Finding the pressure that gives Pd2PbO3 (Cmmm) a desired lattice parameter b

Here the question is at which pressure the lattice parameter b of Pd2PbO3 (Cmmm) comes to 12.259 Å (within 0.010 Å). Calculations with PET-MAD-S 1.6 in UPET 0.3.1 provide the answer. Runs are available at 0, 4, 8 and 12 GPa and at no other settings.

At 0 GPa, the starting point, the result is 12.374 Å. The value so far is too high. Since pressure usually shortens the lattice parameters, the next run moved to 4 GPa, which gave 12.296 Å. The direction was right, but the step was too small. A run at 12 GPa gives 12.170 Å. A straight line through the last two runs reaches the target at about 6.3 GPa. The nearest available setting is 8 GPa, which gives 12.229 Å. No available setting meets the tolerance. The target of 12.259 Å lies between the results for the neighbouring settings 4 GPa and 8 GPa, but neither is close enough. The nearer of the two is 8 GPa, at 12.229 Å, and a straight line between the two results reaches the target at about 6.2 GPa.